The task: find the strain along [1-100] under uniaxial stress at which WMoN2 (P-3m1) has a mean nearest-neighbour distance of 2.1759 Å, within 0.0009 Å. We calculate with PET-OMat-S in UPET. Runs are available at -4.5, -3, -1.5 and 0 % and at no other setting, so the answer must be one of these.

We start with -4.5 % and obtain 2.1704 Å.

The last value is too low, and stretching a crystal usually moves its atoms apart. So we step to -3 %, where the calculation returns 2.1760 Å.

This result meets the target within the tolerance, and the search ends.